Which biaxial strain in the (001) plane brings Al4CuRu (P4/nmm) to the desired mean nearest-neighbour distance

For Al4CuRu (P4/nmm), the aim was to find the biaxial strain in the (001) plane at which the mean nearest-neighbour distance reaches 2.531 Å, to within 0.001 Å. The calculations were made with PW91 in VASP. Runs are possible only at the following settings: -2, -1, 0, +1 and +2 %.

At 0 %, the first calculation gave 2.523 Å. With the result too low, I relied on the fact that stretching a crystal usually moves its atoms apart. That points towards +2 %, which gave 2.541 Å. The last two runs, joined by a straight line, suggest about +0.9 %. At +1 %, the nearest setting available, the result was 2.531 Å. With this result the target is met within the tolerance, after three runs.